Using LAMMPS 22 Jul 2025 with MEAM, a series of runs for TiN (rock salt) was made to locate the pressure that gives a mean nearest-neighbour distance of 2.1197 Å to within 0.0010 Å. Only the settings 0, 2.5, 5, 7.5 and 10 GPa were accessible in the calculations.

At 0 GPa, the initial value is 2.1260 Å. Given that pressure usually brings the atoms closer together, and that the value so far is too high, the next setting is 5 GPa. It gives 2.1145 Å.

From a straight line through the two most recent results, the target should be met at roughly 2.7 GPa. At 2.5 GPa, the nearest available setting, the result is 2.1201 Å. That is close enough to 2.1197 Å, and the search concludes after three runs.